## Adjusting strain along [0001] under uniaxial stress to reach a set density for CdS (wurtzite)

For CdS (wurtzite), the strain along [0001] under uniaxial stress that gives a density of 4.813 g/cm³, within 0.004 g/cm³, is sought here with PBEsol in VASP. The accessible settings are limited to -2.4, -1.2, 0, +1.2 and +2.4 %, and no intermediate values can be run.

Starting at 0 %, the result is 4.833 g/cm³. So far the result is too high, and stretching a crystal usually lowers its density. This points to +2.4 % as the next setting, which yields 4.793 g/cm³. A straight line through the last two runs reaches the target at about +1.2 %. The nearest available setting is +1.2 %, which gives 4.813 g/cm³. This is within the tolerance of the target, and the search ends.